To find which of 12 crystals that contain selenium reaches a mean nearest-neighbour distance of 2.58 Å within 0.02 Å, the candidates are calculated one by one with MACE-MPA-0 in MACE. The following table gives the known mean atomic mass of every candidate.

| candidate | mean atomic mass (u) |
|---|---|
| Na2Pt4Se3S3 (Cm) | 97 |
| V2ZnSe4 (spinel) | 69 |
| LiBSe2 (R3m) | 44 |
| LiY3TeSeS3 (P-6) | 64 |
| ZnH2SeO5 (C2/c) | 25 |
| Mg3ZnHg2Se6 (P1) | 84 |
| MgCd3Se4 (P3m1) | 85 |
| TbSe (rock salt) | 119 |
| Co2SeS (P-6m2) | 57 |
| Mg2ZnCdSe4 (P4mm) | 68 |
| TaWSe4 (Cmmm) | 113 |
| NaAgSe (I4/mmm) | 70 |

The choice of the next candidate draws on earlier results for crystals that contain selenium: there, a higher mean atomic mass mostly accompanies a larger mean nearest-neighbour distance. With LiBSe2 as the first candidate, the result is 2.14 Å. Too low a result points to a higher mean atomic mass, and Mg3ZnHg2Se6, at 84 u, is calculated next, yielding 2.57 Å. Since the result is close enough to the target of 2.58 Å, this is the crystal sought, found after two runs.